This section describes a search for the share of P replaced by As that brings the volume per atom of ThP (CsCl type) to 23.7 Å³, within 0.1 Å³. All runs use PET-MAD-S 1.6 in UPET. Runs can be carried out at 0, 25, 50, 75 and 100 % only.

The search begins at 0 %, where the result is 22.6 Å³. At the extreme setting used first, the computed value is too low. The remaining settings lie on a single side, and 50 % is taken next. It gives 23.3 Å³. Fitting a straight line to the two most recent runs gives an estimate of about 79 %. The nearest setting that can be used is 75 %, where the result is 23.7 Å³. The deviation from 23.7 Å³ is within the tolerance. The search is therefore complete after three runs.

All runs discussed in this section are collected in the following table, ordered as they were made.

```
share replaced (%)  volume per atom (Å³)
0                                   22.6
50                                  23.3
75                                  23.7
```